Our task is to find the biaxial strain in the (0001) plane for which the density of SiSn (wurtzite) comes to 4.38 g/cm³, allowing a deviation of 0.01 g/cm³. The calculations are done with GFN1-xTB in tblite. The available settings are -0.5, 0, +0.5 and +1 %. Any answer therefore has to be one of these values.

A first run at 0 % returns 4.43 g/cm³. The result so far is too high. Since stretching a crystal usually lowers its density, the next setting should lie on the side that corrects this, so we ran +0.5 %, which gave 4.40 g/cm³. A linear estimate from the last two runs puts the target at roughly +0.83 %. The nearest setting available is +1 %, and the run there yields 4.37 g/cm³. This meets the target within the tolerance, and the search stops here. All together, three runs were made.